This section follows a search for the pressure that gives Cu3AgO2 (R-3m) a minimum direct gap of 0.770 eV, within 0.008 eV, the minimum direct gap being calculated with vdW-DF-cx in SIESTA 5.4.2. The search is confined to the settings 0, 4, 8 and 16 GPa, since these are the only ones at which a run can be made.

We begin at 0 GPa, where the calculation gives 0.701 eV.

The search began at an end of the available settings, where the result proved too low. With every remaining option on the opposite side, the natural next step was 4 GPa, and it produced 0.748 eV.

The direction was right but the step too small, so the next run is made further on, at 8 GPa, and gives 0.790 eV.

The search ends without a setting that meets the tolerance. The neighbouring settings 4 GPa and 8 GPa give results on either side of 0.770 eV, but neither lies close enough to it. The nearer of the two is 8 GPa, with 0.790 eV, and a straight line between the two results reaches 0.770 eV at about 6.1 GPa.